Task: determine the pressure for which the change in volume per atom of Al (fcc) equals -10.733 % to within 0.400 %, using PBEsol calculations in ABINIT. The runs are restricted to 3, 6, 9 and 12 GPa, and no other settings are available.

Starting at 3 GPa, the calculation gives -3.286 %. The first run, at the outermost setting, gave a value that is too high. With that, the search can only move in one direction. Next comes 6 GPa, with a result of -6.051 %. A straight line through the last two runs reaches the target at about 11.1 GPa. The nearest available setting is 12 GPa, which gives -10.552 %. This meets the target: at 12 GPa the value is -10.552 %, against -10.733 %, after three runs.